At what biaxial strain in the (100) plane does the minimum direct gap of SiGeN2O (P2_1) reach 4.086 eV, within 0.030 eV? We answer this with r2SCAN+D3(BJ) calculations in GPAW 26.7.0. All structures were relaxed with PBE before these calculations. Only -2, -1, 0, +1 and +2 % can be used as settings for the runs.

The first run, at 0 %, gives 4.222 eV. The value lies above the target, so a second point at -1 % was calculated to fix the direction. It gives 4.358 eV. Linearly, the target should lie near +1.0 %. The closest setting available is +1 %, and it gives 4.069 eV. Close enough to 4.086 eV, so the search is complete.